The volume per atom of crystals of space group I-42m and the search for a target value

We searched 15 crystals of space group I-42m for one with a volume per atom of 37.827 Å³, within 0.700 Å³. Each candidate was calculated in turn with GFN1-xTB in tblite 0.8.0.

Below, the candidates are listed with their known mean atomic mass.

| candidate | mean atomic mass (u) |
|---|---|
| Ga4SbAs2P | 72.7 |
| Al2GaInP4 | 45.3 |
| Ga4As3P | 66.8 |
| CdAg2I4 | 119.4 |
| B4SbP3 | 32.2 |
| Cu2HgI4 | 119.3 |
| Ga4As3N | 64.7 |
| Al4As3P | 45.5 |
| Si3Ge4Sn | 61.7 |
| Al3InP4 | 40.0 |
| Zr3HfS8 | 59.1 |
| Zr3HfSe8 | 90.3 |
| InB3P4 | 33.9 |
| Ga3AlAs4 | 67.0 |
| SiGe5Sn2 | 78.6 |

We guided the choice by a trend seen in earlier results for crystals of space group I-42m. Those with a higher mean atomic mass mostly show a larger volume per atom.

1. The first calculation, for Si3Ge4Sn, gives 24.023 Å³.
2. The result falls short of the target. CdAg2I4, with its higher mean atomic mass of 119.4 u, gives 37.896 Å³.

The result lies within the tolerance. This crystal is the one sought for a target of 37.827 Å³, found after two runs.